Task: among 13 crystals that contain silver, identify one whose bulk modulus is 107.00 GPa to within 2.00 GPa. The bulk modulus is obtained with CHGNet 0.3.0 calculations in the chgnet package, one crystal at a time.

From earlier calculations, the volumes per atom of the candidates are as follows.

| candidate | structure | volume per atom (Å³) |
|---|---|---|
| ScAg | CsCl type | 20.4 |
| ZnAg | CsCl type | 16.1 |
| Ag3Hg | Cu3Au type | 19.1 |
| NaTiAgWO6 | R3 | 11.9 |
| Hf2AgSbO6 | R3 | 15.2 |
| ZnAg3 | Cu3Au type | 17.2 |
| MgAg3 | Cu3Au type | 18.1 |
| CdAg | WC type | 19.6 |
| Ag3Au | Cu3Au type | 18.0 |
| TiAg2MoO6 | P4/mmm | 12.1 |
| AlCoAgO3 | Imm2 | 11.7 |
| InAg2SbO5 | P4mm | 15.1 |
| AgSn2SbO6 | R3 | 15.1 |

Earlier results for crystals that contain silver show that those with a larger volume per atom mostly have a lower bulk modulus. This guides the choice.

First, NaTiAgWO6: 99.82 GPa. The value is too low. Moving to a smaller volume per atom, AlCoAgO3 (11.7 Å³) gives 105.92 GPa. The result agrees with the target of 107.00 GPa within the tolerance, so this is the crystal sought.